Target for this search: an elastic constant C12 of 78.9 GPa, within 5.0 GPa, among 15 crystals of space group P3m1 that contain carbon. Candidates are calculated in turn with PET-OMAD-S in UPET 0.3.1. Listed here is formation energy for the candidates, as found in earlier calculations.

| candidate | formation energy (eV/atom) |
|---|---|
| Nb2Si4Ge3C3 | 0.179 |
| HfV5CN5 | -1.169 |
| Si7GeC8 | -0.183 |
| Ta2NbMoC2 | -0.509 |
| Si5Ge2SnC4 | 0.284 |
| ZrSi2SnC2 | 0.266 |
| Ti2NbCN2 | -1.471 |
| HfV2CN2 | -1.138 |
| Si7Ge4PbC4 | 0.245 |
| GeSn2C | 0.627 |
| Si4Ge2SnC3 | 0.337 |
| TiMo3CN3 | -0.813 |
| ZrTa3Al2C2 | -0.622 |
| Si5GeC4 | -0.031 |
| Si4Ge3Sn2C3 | 0.399 |

For crystals of space group P3m1 that contain carbon, earlier results indicate that elastic constant C12 mostly falls where formation energy is higher. The search uses this to pick candidates. The search begins with HfV5CN5, which gives 204.5 GPa. Since the result is too high, GeSn2C is chosen next for its higher formation energy of 0.627 eV/atom, and it gives 50.0 GPa. Next, Si5Ge2SnC4 is chosen, since its formation energy of 0.284 eV/atom lies nearest to the 0.291 eV/atom given by a straight line through the last two results. It gives 78.1 GPa. Here the result is within the tolerance around the target 78.9 GPa, so this is the crystal sought.